For 10 crystals of space group Cm, AM05 calculations in Quantum ESPRESSO determine the band gap one crystal at a time until one matches 0.35 eV within 0.06 eV. The crystal structures come from an earlier relaxation with PBE. Below, we list the mean atomic mass that is already known for each candidate.

| candidate | mean atomic mass (u) |
|---|---|
| Al4As3P | 45.46 |
| AlIn4As2P3 | 72.90 |
| Mg3ZnO4 | 25.29 |
| Ga4As3P | 66.83 |
| BaCaBi2Sb2 | 139.81 |
| CoNi2PtSi8 | 49.67 |
| Al2GaAs2P | 50.75 |
| In4As3P | 89.38 |
| FeCoNi2Si8 | 38.07 |
| BaLaBi2Sb2 | 156.29 |

The search draws on a trend from earlier results: crystals of space group Cm with a higher mean atomic mass mostly have a smaller band gap.

The search begins with BaCaBi2Sb2, which gives 0.00 eV.

Too low, so we choose In4As3P, whose mean atomic mass is lower at 89.38 u. Its result is 0.00 eV.

To raise the value, the next candidate is Ga4As3P, with a lower mean atomic mass of 66.83 u. It gives 0.40 eV.

This is the crystal the search looks for, so the search stops.